Searching among crystals of two elements for a target c-axis phonon-limited resistivity at 300 K

The aim is to find which of 9 crystals of two elements has a c-axis phonon-limited resistivity at 300 K of 28 μΩ cm, within 1 μΩ cm. The c-axis phonon-limited resistivity at 300 K is calculated for one candidate at a time with r2SCAN in the unnamed code. The Drude plasma energy of each candidate is known from earlier calculations and is listed in the table below.

| candidate | structure | Drude plasma energy (eV) |
|---|---|---|
| CuRu | WC type | 7.355 |
| Ti2O | CdI2 type | 3.798 |
| Ta2Si | CdI2 type | 4.184 |
| Cu3Au | I4/mmm | 8.244 |
| RhIr | R-3m | 9.873 |
| CuPt3 | I4/mmm | 5.017 |
| InCu5 | R32 | 8.002 |
| AlCu | WC type | 6.079 |
| Ti2Cu | I4/mmm | 3.541 |

Among crystals of two elements, a higher Drude plasma energy has mostly come with a lower c-axis phonon-limited resistivity at 300 K in earlier results. The search used this to decide which candidate to try.

1. We start with Ti2O, which gives a c-axis phonon-limited resistivity at 300 K of 12 μΩ cm.
2. The value lies below the target. The next candidate, Ti2Cu, has a lower Drude plasma energy of 3.541 eV and gives 28 μΩ cm.

The search stopped here, since this crystal gives the required value within the tolerance.